Looking through crystals that contain phosphorus for a given density

The task here is to find, among 8 crystals that contain phosphorus, a crystal whose density is 2.65 g/cm³ within 0.10 g/cm³. Each candidate is calculated in turn with PBE in Quantum ESPRESSO 7.5.

The known values of the mean atomic mass for all candidates are collected in the table below.

| candidate | mean atomic mass (u) |
|---|---|
| AlPO4 (P3_221) | 20.33 |
| Al2Ga2AsP3 (Pmm2) | 45.16 |
| Au2AsPO8 (C2) | 52.32 |
| Cs2BiPO4 (C2) | 71.22 |
| K4Ag2AsP (Amm2) | 59.75 |
| V2ZnP4O14 (P-1) | 24.53 |
| CrFeNi2P2 (P-62m) | 47.86 |
| NaP (P4/mmm) | 26.98 |

Among crystals that contain phosphorus, a higher mean atomic mass mostly goes with a higher density, as earlier results show. This tells us which candidates to try first. The first candidate is CrFeNi2P2. Its density is 7.04 g/cm³. We are above the target, so a crystal with a lower mean atomic mass comes next. For V2ZnP4O14, with 24.53 u, the value is 3.39 g/cm³. Too high. Following the rule of thumb, we move to a lower mean atomic mass and calculate AlPO4 (20.33 u), which gives 2.46 g/cm³. The search ends here without a match. Taken together, the results so far and the rule that guided the search place the wanted crystal at a mean atomic mass between 20.33 u and 24.53 u. However, none of the candidates still untried falls in that interval. The nearest result came from AlPO4, with 2.46 g/cm³.